### Setting the number of layers so that CdCl2 (R-3m) has the required electron affinity

The electron affinity of CdCl2 (R-3m) is to be brought to 4.27 eV, within 0.02 eV, by choosing the number of layers. Each run is a vdW-DF-cx calculation in Quantum ESPRESSO. The geometries used here come from relaxations with r2SCAN+D3(BJ). We may carry out runs at 1, 2, 3 and 5 layers and at no intermediate or additional settings.

Run 1 at 5 layers: 4.42 eV. The first run, at the outermost setting, gave a value that is too high. With that, the search can only move in one direction. Next comes 3 layers, with a result of 4.35 eV. The last step went the right way but not far enough, so we go on to 2 layers. It gives 4.27 eV. That lies within the tolerance, and the search is complete after three runs.